## A crystal with the wanted elastic constant C33 among crystals of space group I-4

To find an elastic constant C33 of 92.0 GPa within 2.0 GPa among 14 crystals of space group I-4, we calculated the candidates one at a time with PET-OMAD-S in UPET 0.3.1. Earlier calculations give the mean nearest-neighbour distance of each candidate, listed below.

| candidate | mean nearest-neighbour distance (Å) |
|---|---|
| TiZnCdSe4 | 2.4396 |
| ZnGa2Se4 | 2.4269 |
| GaAgSiSe4 | 2.3567 |
| In2CdSe4 | 2.6096 |
| SiSnPb2P4 | 2.4404 |
| BaCdWMoO8 | 1.9126 |
| GaCuSiSe4 | 2.3320 |
| CuAgHgSnS4 | 2.3528 |
| AlAgSiSe4 | 2.3588 |
| AlInHgSe4 | 2.4718 |
| ScCdSbS4 | 2.4789 |
| ZnIn2S4 | 2.3764 |
| ZrSnS4 | 2.4070 |
| CaMgW2Se8 | 2.4211 |

Among crystals of space group I-4, a larger mean nearest-neighbour distance has mostly gone with a lower elastic constant C33 in earlier results, and the search uses that as a guide.

1. The first candidate is ZnGa2Se4, with an elastic constant C33 of 70.0 GPa.
2. Too low. We move to a smaller mean nearest-neighbour distance and try GaCuSiSe4 (2.3320 Å), which gives 67.7 GPa.
3. That went the wrong way: GaCuSiSe4 is further from the target, which shows that the mean nearest-neighbour distance doesn't decide everything. We carry on. Since that is too low, we pick BaCdWMoO8, whose mean nearest-neighbour distance is smaller at 1.9126 Å. Its result is 92.8 GPa.

That matches the target of 92.0 GPa, so the search ends here.